## A search among films that contain lead for a chosen band gap

Goal: a band gap of 0.85 eV, to within 0.06 eV. The candidates are 10 films that contain lead. PBE calculations in VASP are run for one at a time. From earlier calculations, we already have the mean nearest-neighbour distance for each candidate:

| candidate | crystal structure | film | mean nearest-neighbour distance (Å) |
|---|---|---|---|
| Pb2O3(010) | P2_1/c | 11.5 Å | 2.183 |
| PbSnS2(11-20) | R-3m | 4.2 Å | 2.662 |
| GeSn2Pb(11-20) | P3m1 | 4.6 Å | 2.735 |
| GePb(110) | zinc blende | 6.8 Å | 2.800 |
| PbF2(111) | fluorite | 13.8 Å | 2.507 |
| InPbTe2(11-20) | R-3m | 6.8 Å | 3.092 |
| SnPbSe2(100) | P4/nmm | 6.5 Å | 2.738 |
| Pb5Se4S(010) | Immm | 9.3 Å | 2.992 |
| Si6SnPb(11-20) | R3m | 4.1 Å | 2.463 |
| LiPb(110) | CsCl type | 7.4 Å | 3.078 |

Earlier results for films that contain lead show a trend. Those with a larger mean nearest-neighbour distance mostly have a smaller band gap. This guides the choice.

First up: LiPb(110), with a band gap of 0.00 eV. That is too low. So a crystal with a smaller mean nearest-neighbour distance comes next: Pb5Se4S(010), whose mean nearest-neighbour distance is 2.992 Å. It gives 0.82 eV. That is close enough to 0.85 eV. The search ends after two runs.